We want the in-plane stress of ScZnInO4 (R3m) to be -3.75 GPa, within 0.60 GPa. The question is which biaxial strain in the (0001) plane gives this. Calculations with PBEsol in VASP 6.6.1 answer it. The allowed settings are -2, -1, +1 and +2 %. We cannot run a calculation at any other setting.

The first setting is +1 %. The value there is 3.05 GPa. The value so far is too high. We know that more stretching needs more tensile stress. So the next setting is -2 %, on the side this points to. It gives -7.21 GPa.

A straight line through the last two runs reaches the target at about -1.0 %. The nearest setting available is -1 %. It gives -3.42 GPa. The target of -3.75 GPa is reached within the tolerance. The search ends after three runs.